### Which of the crystals of space group Pm-3m has the wanted bulk modulus

Task: among 15 crystals of space group Pm-3m, identify one whose bulk modulus is 36 GPa to within 9 GPa. The bulk modulus is obtained with PET-OMat-S calculations in UPET, one crystal at a time. We begin with the mean nearest-neighbour distance of each candidate, known from earlier calculations.

| candidate | mean nearest-neighbour distance (Å) |
|---|---|
| Ta4P3C | 2.47 |
| Al8Pt3Ru5 | 2.58 |
| Ca3GeAs | 2.98 |
| Al4Te3S | 2.87 |
| Ca3GeP | 2.92 |
| ScTi3N4 | 2.16 |
| Zr4C3N | 2.34 |
| Mg3ZnO4 | 2.14 |
| CdSn3S4 | 2.89 |
| Sc3PbC | 2.47 |
| SrCo3O4 | 2.30 |
| Sc4As3P | 2.72 |
| Al8Co3Ni | 2.45 |
| Ti3GaN4 | 2.14 |
| Nb15In | 2.85 |

In earlier results for crystals of space group Pm-3m, the mean nearest-neighbour distance and bulk modulus mostly move in opposite directions, a larger mean nearest-neighbour distance going with a lower bulk modulus. This shapes the choice.

Candidate 1 is Ta4P3C, with a bulk modulus of 188 GPa. The value is too high. Moving to a larger mean nearest-neighbour distance, Ca3GeAs (2.98 Å) gives 33 GPa. Result: Ca3GeAs gives 33 GPa, which meets the target. Two runs were needed in all.